# Finding the pressure that gives AlBiAsP (Pmm2) a chosen lattice parameter b

The question here is at which pressure the lattice parameter b of AlBiAsP (Pmm2) reaches 4.240 Å, within 0.003 Å. I answered it with PBEsol calculations in VASP 6.6.1. Results can be computed for 0, 0.5, 1 and 2 GPa, but not for any other setting.

At 0 GPa, the first run gives 4.269 Å.

So far the result is too high. Since pressure usually shortens the lattice parameters, the next setting should be 1 GPa. The run with 1 GPa gives 4.241 Å. This value is close enough to 4.240 Å. No further runs are needed.